## Which of the crystals that contain scandium reaches the wanted formation energy

The aim here is to find which of 14 crystals that contain scandium has a formation energy of -1.74 eV/atom within 0.10 eV/atom, calculating the formation energy with SCAN in VASP for one candidate at a time.

The table below lists the mean nearest-neighbour distance of each candidate, as known from earlier calculations.

```
candidate   structure  mean nearest-neighbour distance (Å)
LuScO3           R-3c                                 2.02
Sc2CdS4           I-4                                 2.46
ScNi2Sn       Heusler                                 2.68
ScPt3      Cu3Au type                                 2.78
ScP2           P6/mmm                                 2.55
ScInO3         Pna2_1                                 2.09
ScAlN2           R-3m                                 2.11
ScInN2         P4/mmm                                 2.28
La2YScO6         P3m1                                 2.26
ScZn3B          Pm-3m                                 2.25
Sc3BiO6            R3                                 2.10
Sc2AlBiO6          R3                                 2.00
NaScF4           R-3m                                 2.12
ScAuTe2          R-3m                                 2.62
```

Among crystals that contain scandium, a larger mean nearest-neighbour distance has mostly gone along with a higher formation energy in earlier results, which served as a guide in this search.

The first candidate is LuScO3, whose formation energy comes out as -3.64 eV/atom. Being too low, the result leads to Sc2CdS4, a candidate with a larger mean nearest-neighbour distance of 2.46 Å. Its calculation gives -1.56 eV/atom. Since the result lies above the target, the next candidate has a smaller mean nearest-neighbour distance. It is ScInN2, at 2.28 Å, and it gives -1.01 eV/atom. With ScInN2, the value moves away from the target rather than toward it, so the mean nearest-neighbour distance cannot be the whole story. The search therefore continues. To bring the value down, the search moves to a smaller mean nearest-neighbour distance and takes ScAlN2 (2.11 Å), which gives -1.79 eV/atom. That matches -1.74 eV/atom within the tolerance, so this crystal is the one being looked for.